Screening crystals of space group I-4 for a target band gap

Which of 10 crystals of space group I-4 has a band gap of 1.376 eV, within 0.060 eV? The band gap is calculated with PBE in VASP, one candidate at a time.

Known values of mean atomic mass for all candidates are given below.

\begin{tabular}{lr}
\hline
candidate & mean atomic mass (u) \\
\hline
ZrWS4 & 67.2 \\
CaTiRuPbO6 & 49.2 \\
InCuGeS4 & 54.2 \\
ZnCu2SiSe4 & 67.1 \\
Ga2HgSe4 & 93.7 \\
Cd4SiGeO8 & 48.5 \\
AlGaCu2Te4 & 91.8 \\
AlIn4P5 & 64.1 \\
Al5AsP4 & 33.4 \\
BaCoSnTe4 & 117.9 \\
\hline
\end{tabular}

The choice of candidates follows a trend seen in earlier results for crystals of space group I-4, where a higher mean atomic mass mostly goes with a smaller band gap.

The search starts with AlIn4P5, which gives 0.925 eV. Too low. Moving to a lower mean atomic mass, the next candidate is Cd4SiGeO8 (48.5 u), with a result of 1.399 eV. The search ends here, since this crystal meets the target within the tolerance.